PBE calculations in the unnamed code are used to find the share of N replaced by C at which the lattice parameter c of TaWN2 (Pmm2) equals 5.0365 Å to within 0.0010 Å. Runs are available at 0, 4.17, 8.33 and 16.67 % and at no other settings.

Starting at 16.67 %, we get a result of 5.0619 Å.
With the first run at a limit of the range and its value too high, the remaining choices all lie on one side. The run at 8.33 % yields 5.0530 Å.
The last step did not go far enough, although its direction was right. A run further along, at 4.17 %, yields 5.0415 Å.
The result moved the right way but is still short of the target, so we go on to 0 %, which gives 5.0365 Å.
The result is close enough to the target of 5.0365 Å, and no further runs are needed.